We want the mean nearest-neighbour distance of MnS (NiAs type) at 2.520 Å, within 0.002 Å, and need the shear strain between [1-100] and [0001] that gets us there. Method: PBE, program: Quantum ESPRESSO. The available settings are limited to 0, +1.12, +2.25 and +3.38 %, and the answer must be sought among these.

At +2.25 % the first run comes out at 2.508 Å.

Too low so far. To see which direction helps, a second run at +1.12 %: 2.520 Å. This falls within the tolerance of the target, and the search ends after two runs.